### Step by step: setting the phonon-limited hole mobility at 300 K along the stress of ZnSe (zinc blende) with the strain along [111] under uniaxial stress

For ZnSe (zinc blende), we want to find the strain along [111] under uniaxial stress at which the phonon-limited hole mobility at 300 K along the stress comes to 62 cm²/(V s), within 5 cm²/(V s). We answer this with calculations using PBEsol in Quantum ESPRESSO 7.5. For the mobility, the bands were fitted to HSE06 in VASP, and the electron–phonon couplings come from a GGA in Quantum ESPRESSO. The settings available to us are limited to -2, -1, 0, +1 and +2 %, so the search has to stay within these values.

We begin at 0 %. This first run gives 77 cm²/(V s). The value is above the target. With only one result, we do not yet know which direction lowers it, so we try +2 % next and get 44 cm²/(V s).

A straight line through the last two runs reaches the target at about +0.9 %. The nearest setting available is +1 %, and it gives 50 cm²/(V s). The search ends without a matching setting. The target of 62 cm²/(V s) lies between the results for 0 % and +1 %, which are neighbouring settings, but neither result is within the tolerance. The closer of the two is +1 %, with 50 cm²/(V s). A straight line between the two results would reach the target at about +0.6 %.